My aim in this section is to find the strain along [0001] under uniaxial stress at which AlGaO3 (R3c) attains a transverse strain of 0.34 %, to within 0.06 %. The calculations were done with SevenNet-l3i5, using SevenNet. Calculations are available only at the following settings: -3, -1.5, +1.5 and +3 %.

I started the search at +1.5 %, where the value comes out as -0.29 %. The value so far is too low. Since a crystal that is stretched in one direction usually shrinks across it, I move to -1.5 %, which gives 0.31 %. This lies within the tolerance of the target, so I end the search here, after two runs.